**Which biaxial strain in the (0001) plane gives Zn5Te3Se2 (R3m) the right density**

The question here is at which biaxial strain in the (0001) plane the density of Zn5Te3Se2 (R3m) reaches 5.797 g/cm³, within 0.010 g/cm³. We'll answer it with PBEsol calculations in VASP. We can only run it at -3.6, -2.4, -1.2 and 0 %, so those are the settings to pick from.

Starting at 0 %, we get 5.606 g/cm³. The value so far is too low, and we know that stretching a crystal usually lowers its density. That points us to -1.2 %, which gives 5.698 g/cm³. If you draw a straight line through the last two points, it reaches the target near -2.5 %. So we go to -2.4 %, the closest available, and get 5.793 g/cm³. This result meets the target within the tolerance, and with three runs made, we're finished.